**Locating the biaxial strain in the (001) plane that yields a desired mean nearest-neighbour distance for ZrPbS (P4/nmm)**

Using CP2K with PBE, we search for the biaxial strain in the (001) plane that brings the mean nearest-neighbour distance of ZrPbS (P4/nmm) to 2.6892 Å within 0.0006 Å. The accessible settings are restricted to -4.5, -3, -1.5 and 0 %.

We start at 0 % and obtain 2.6974 Å.

The value obtained so far is too high. It is known that stretching a crystal usually moves its atoms apart, so the search moves to −3 % and obtains 2.6892 Å.

No further adjustment is required, as this result meets the tolerance.